## Finding the pressure that gives Zr2Hf3O10 (R-3m) its target change in volume per atom

At which pressure does the change in volume per atom of Zr2Hf3O10 (R-3m) come to -3.077 %, within 0.200 %? We answer this with SevenNet-0 runs in SevenNet. The setup allows runs at 4, 8, 12 and 16 GPa and at no other settings.

The run at 12 GPa gives -4.583 %. That is too low, and one run does not show which way to go. A second run at 4 GPa gives -1.645 %. From the last two runs a straight line gives roughly 7.9 GPa. We take 8 GPa as the nearest setting. Result: -3.170 %. The result falls within the tolerance, and the search ends.